Out of 14 films that contain gallium, we want the one with an ionisation energy of 5.666 eV within 0.100 eV. The ionisation energy comes from r2SCAN+D3(BJ)-ATM calculations in the unnamed plane-wave code, done candidate by candidate. For each candidate, the band gap is known from earlier calculations and is given in the following table.

| candidate | crystal structure | film | band gap (eV) |
|---|---|---|---|
| GaInSb2(100) | Pmn2_1 | 8.9 Å | 0.9 |
| Ga2BSbAs2(11-20) | P3m1 | 5.8 Å | 0.2 |
| AlGaIn4As6(010) | Cm | 18.9 Å | 0.9 |
| AlGa4InN6(010) | Cm | 4.9 Å | 1.6 |
| Ga2SbAs(11-20) | P3m1 | 4.2 Å | 1.8 |
| AlGaInP3(11-20) | P3m1 | 7.9 Å | 1.7 |
| AlGaCu2O4(11-20) | P-3m1 | 4.4 Å | 1.1 |
| NbGaO4(010) | P2/c | 11.1 Å | 3.2 |
| Ga2SbP(11-20) | R3m | 6.2 Å | 0.3 |
| GaIn4P5(11-20) | R3m | 8.2 Å | 1.6 |
| GaCuO2(10-10) | P6_3/mmc | 12.7 Å | 1.0 |
| Ga2InAs3(100) | Imm2 | 8.2 Å | 1.3 |
| GaInF6(11-20) | R-3 | 5.2 Å | 4.7 |
| GaCuS2(100) | Pmn2_1 | 7.5 Å | 1.6 |

Among films that contain gallium, a larger band gap mostly goes with a higher ionisation energy, according to earlier results. This tells us where to look first.

Our first calculation is for AlGaIn4As6(010): 5.069 eV. To bring the value up we choose a larger band gap: Ga2InAs3(100) has 1.3 eV and gives 5.170 eV. Fitting a straight line to the last two results gives an estimated band gap of 3.3 eV. NbGaO4(010), at 3.2 eV, is the best match left. It yields 7.715 eV. A linear estimate from the last two results points to a band gap of about 1.7 eV. The closest remaining candidate is AlGaInP3(11-20), at 1.7 eV. It gives 5.680 eV. That is within the tolerance, so this is the crystal we were looking for.